This part concerns AlGaSbAs (R3m). Using PBE calculations in VASP, I search for the biaxial strain in the (0001) plane at which its mean nearest-neighbour distance is 2.559 Å, give or take 0.001 Å. I have set up calculations at -0.8, 0, +0.8 and +1.6 % only. Settings between these values are not possible.

I started at 0 %, which gives 2.544 Å.

The value so far was too low. Since stretching a crystal usually moves its atoms apart, I moved to +1.6 %, on the side this points to, and obtained 2.559 Å.

Since this is within the tolerance, no further runs were needed.